Calculations with CAM-B3LYP in VASP are used to search 10 crystals that contain tin for one with a band gap of 5.172 eV, within 0.200 eV. Only one candidate is calculated at a time. The crystal structures had been relaxed with HSE06 before these calculations were made. Values of mean atomic mass, already available for all candidates, are listed here.

| candidate | mean atomic mass (u) |
|---|---|
| Si3Sn3N8 (Pm) | 39.5 |
| ZnSnO3 (Amm2) | 46.4 |
| MgIn2SnAs4 (I-42m) | 84.0 |
| MgIn2SnAs4 (Aem2) | 84.0 |
| GeSnO4 (I-4) | 42.6 |
| MgIn2SnAs4 (I-4) | 84.0 |
| Sn3N4 (P6_3/m) | 58.9 |
| MgIn2SnAs4 (P1) | 84.0 |
| Si5SnN8 (Pm) | 26.5 |
| SiSn5N8 (Pm) | 52.4 |

The selection is guided by earlier results for crystals that contain tin, in which a higher mean atomic mass mostly accompanies a smaller band gap.

The first candidate is MgIn2SnAs4 (I-42m), and its band gap is found to be 3.195 eV. A value below the target calls for a crystal with a lower mean atomic mass. The choice falls on SiSn5N8 (52.4 u), which yields 4.905 eV. A straight-line estimate gives a mean atomic mass of approximately 47.5 u for the target. Of the candidates left, ZnSnO3 lies nearest, at 46.4 u, and a value of 5.225 eV is found. This result is within the tolerance of the target, so the search among the crystals is complete.